**Screening iridium-doped crystals for a wanted maximum gap near the Fermi level**

This search covers 11 iridium-doped crystals and looks for a maximum gap near the Fermi level of 2.190 eV within 0.100 eV, using HSE06 as implemented in the unnamed code for one candidate after another.

From earlier calculations we already know the change in volume per atom of every candidate. Here they are:

| candidate | crystal structure | defect | change in volume (%) |
|---|---|---|---|
| Al2O3 | R-3c | Ir-doped, cell of 40 atoms | 2.0 |
| Al2Ru | Fddd | Ir-doped, cell of 48 atoms | 0.2 |
| Si2N2O | Cmc2_1 | Ir-doped, cell of 60 atoms | 1.1 |
| CdS | zinc blende | Ir-doped, cell of 32 atoms | -1.3 |
| BaNi2As2O8 | R-3 | Ir-doped, cell of 52 atoms | 0.8 |
| Si3N4 | P6_3/m | Ir-doped, cell of 42 atoms | 1.3 |
| Ta2O5 | C2/c | Ir-doped, cell of 28 atoms | -0.8 |
| ZnTe | zinc blende | Ir-doped, cell of 32 atoms | -0.2 |
| SiO2 | rutile | Ir-doped, cell of 48 atoms | 2.4 |
| SnS | Pnma | Ir-doped, cell of 32 atoms | -1.0 |
| ZrO2 | P4_2/nmc | Ir-doped, cell of 48 atoms | 0.7 |

A useful guide for iridium-doped crystals: in earlier results, a larger change in volume per atom mostly came with a larger maximum gap near the Fermi level. We choose candidates with this in mind.

For Ir-doped SiO2, the first candidate, the maximum gap near the Fermi level is 3.571 eV.

Too high. The next candidate is Ir-doped Si2N2O, with a smaller change in volume per atom of 1.1 %, and it gives 2.177 eV.

That is within the tolerance, so this is the crystal we were looking for.